This section describes a search for the pressure at which the calculated density of TiCu (P4/nmm) equals 6.78 g/cm³ within 0.01 g/cm³. All runs used PBEsol as implemented in Quantum ESPRESSO. Runs are available at 0, 1.5, 3, 4.5 and 6 GPa and at no other settings.

The initial setting of 0 GPa results in 6.70 g/cm³. The value obtained so far is too low. Since pressure raises the density, the next run was made at 1.5 GPa, which gives 6.78 g/cm³. This meets the target within the tolerance, and the search is therefore complete.